Our target is a minimum direct gap of 0.27 eV, with a tolerance of 0.05 eV, somewhere among 13 crystals that contain antimony. We calculate the candidates one by one with LDA in SIESTA 5.4.2. Earlier calculations give the volume per atom of each candidate, listed in the table below.

| candidate | volume per atom (Å³) |
|---|---|
| AlGa6SbAs6 (Cm) | 23.29 |
| InAlSb2 (R3m) | 31.14 |
| Li5SbO5 (C2/m) | 9.64 |
| Ga2SbP (I-42d) | 23.61 |
| InBi2SbS6 (R3m) | 23.40 |
| Ga3Sb2P (Imm2) | 25.15 |
| Mg3Sb2 (Pn-3m) | 28.23 |
| Ga2SbP (P-4m2) | 23.84 |
| BiSbTeSe2 (R3m) | 28.50 |
| AlGa2InSb4 (Pmm2) | 29.72 |
| NbRuSb (half-Heusler) | 19.04 |
| Ti4CoIr3Sb4 (P-43m) | 18.03 |
| Ga4SbAsP2 (I-42m) | 22.42 |

For crystals that contain antimony, earlier results suggest that the minimum direct gap is mostly smaller when the volume per atom is larger. The choice of candidates follows this trend.

Our first calculation, for AlGa6SbAs6, gives a minimum direct gap of 0.34 eV.

The result is above the target. We move to a crystal with a larger volume per atom, Ga2SbP (I-42d) at 23.61 Å³, and obtain 0.89 eV.

With Ga2SbP (I-42d), the value moved away from the target instead of toward it. The volume per atom alone does not decide the outcome, and we continue. Since the value is too high, we pick Mg3Sb2, whose volume per atom is larger at 28.23 Å³. The calculation gives 0.30 eV.

That settles it after three runs: this crystal is the one we were looking for.